The question is which of 9 crystals of space group Cm has a band gap of 2.5 eV. A tolerance of 0.1 eV is allowed. Each candidate is calculated one at a time with r2SCAN+D3(BJ) in VASP. Before these calculations, the structures had been relaxed with PBEsol. The following table shows the mean atomic mass for each candidate. These values are known in advance.

| candidate | mean atomic mass (u) |
|---|---|
| Al2GaAsP2 | 43 |
| GaAlSb2 | 85 |
| Al2GaSbP2 | 51 |
| MgZnSe2 | 62 |
| SiSn7 | 107 |
| MgZnO2 | 30 |
| Al2GaInO6 | 33 |
| Ga2In4Sb3As3 | 99 |
| Ge2SbPO | 63 |

Among crystals of space group Cm, a higher mean atomic mass mostly goes with a smaller band gap. Earlier results show this. We use it to pick the next candidate.

The first calculation is for SiSn7. It yields 0.0 eV.

The result lies below the target. So we move to a lower mean atomic mass. Al2GaSbP2, with 51 u, gives 1.1 eV.

This is too low. So a crystal with a lower mean atomic mass comes next. That is MgZnO2, with a mean atomic mass of 30 u. It gives 2.5 eV.

That is the crystal we wanted. The search took three runs.